Which of 10 crystals that contain lead has a minimum direct gap of 0.93 eV, within 0.10 eV? The minimum direct gap is calculated with optB86b-vdW in VASP 6.6.1, one candidate at a time. The crystal structures had been relaxed with PBEsol before these calculations. The mean atomic mass of each candidate is already known. The table lists it.

```
candidate    structure  mean atomic mass (u)
Ba2GePbF12        C2/m                    49
Tl2SnPbIBr5       Pmmm                   126
Cs2SnPbIBr5       Pmmm                   112
CaHf2PbO6       P4/mmm                    70
ScTaPb2O6       P4/mmm                    74
CdPbSeS            R3m                   108
Pb2SeSO6            Pm                    62
MgZnPb3Te5          Cm                   135
PbS          rock salt                   120
CsPbBr3           Pnma                   116
```

The choice follows a trend seen in earlier results for crystals that contain lead. Those with a higher mean atomic mass mostly have a smaller minimum direct gap. We start with Pb2SeSO6. The calculated minimum direct gap is 3.04 eV. This is too high. So a crystal with a higher mean atomic mass is next: Cs2SnPbIBr5, with a mean atomic mass of 112 u. It gives 0.75 eV. By a straight line through the last two results, the target needs a mean atomic mass of about 108 u. We pick CdPbSeS, whose mean atomic mass of 108 u is closest. It gives 0.91 eV. This is the crystal that was looked for. The search took three runs.